Selecting from crystals of four elements by mean nearest-neighbour distance

PBE+D3(BJ) calculations in VASP, one candidate at a time, are used to find which of 9 crystals of four elements reaches a mean nearest-neighbour distance of 2.7717 Å within 0.0300 Å.

The mean atomic mass, already known, is listed for each candidate:

| candidate | structure | mean atomic mass (u) |
|---|---|---|
| WMoSe2S2 | Pm | 83.6 |
| Bi2Sb2TeS5 | Cm | 94.9 |
| MgCdAsCl | P3m1 | 61.8 |
| AlGa2BAs4 | Pm | 59.6 |
| ScNbP2Br2 | Pm | 59.9 |
| InB3P2N2 | P2_1/m | 29.7 |
| Nb4Te3Se2S3 | Pm | 84.0 |
| ZrHfV2Te8 | P2/m | 116.0 |
| TiZnCl2O2 | Pmm2 | 36.0 |

Guided by earlier results, in which crystals of four elements with a higher mean atomic mass mostly show a larger mean nearest-neighbour distance, the search proceeds accordingly. For InB3P2N2, the first candidate, the mean nearest-neighbour distance is 1.7249 Å. The value is too low. ZrHfV2Te8, with a higher mean atomic mass (116.0 u), gives 2.7824 Å. This is the crystal sought, found after two runs.